This section describes a search among 13 crystals of three elements for an effective hole mass of 1.971 mₑ, with a tolerance of 0.080 mₑ. Calculations are performed with r2SCAN in VASP, one candidate at a time. Values of minimum direct gap from earlier calculations are given for each candidate in the following table.

| candidate | structure | minimum direct gap (eV) |
|---|---|---|
| YCO | C2/m | 3.52 |
| LiPN2 | I-42d | 5.30 |
| Cd4HgTe5 | I-4 | 0.80 |
| ZrGeO4 | I-4m2 | 4.02 |
| TaInO4 | Cmmm | 2.99 |
| InAlN2 | P-6m2 | 1.79 |
| Li4HgP2 | R-3m | 1.79 |
| LiAsH6 | R-3 | 1.01 |
| B2PN | P3m1 | 1.16 |
| RbBiO2 | R-3m | 2.00 |
| Zn2CdTe3 | Cmc2_1 | 1.58 |
| Ga4InP5 | I-4m2 | 1.74 |
| NaMgBi | P4/nmm | 0.78 |

Earlier results for crystals of three elements show that those with a larger minimum direct gap mostly have a larger effective hole mass. This is used to guide the choice of candidates. The search starts with Cd4HgTe5, which gives 0.161 mₑ. This result is below the target, so a crystal with a larger minimum direct gap is taken next: RbBiO2, whose minimum direct gap is 2.00 eV. It gives 1.840 mₑ. A larger minimum direct gap is sought in the next candidate because the last result lies below the target. This leads to TaInO4, with 2.99 eV, which gives 1.914 mₑ. The target is thereby met within the tolerance, and this crystal is taken as the one looked for.